The question addressed here is what biaxial strain in the (0001) plane gives In2Au3SnBi3 (P3m1) a density of 10.37 g/cm³, allowing a deviation of 0.01 g/cm³. It is answered by calculations with PBE in VASP 6.6.1. The available settings are limited to 0, +1, +2 and +3 %.

The value obtained at 0 %, the starting point, is 10.51 g/cm³. So far the value is too high. It is known that stretching a crystal usually lowers its density. The search therefore continues with +2 %, and the result is 10.38 g/cm³. The search ends at +2 %, where the value of 10.38 g/cm³ meets the target. In total, two runs were needed.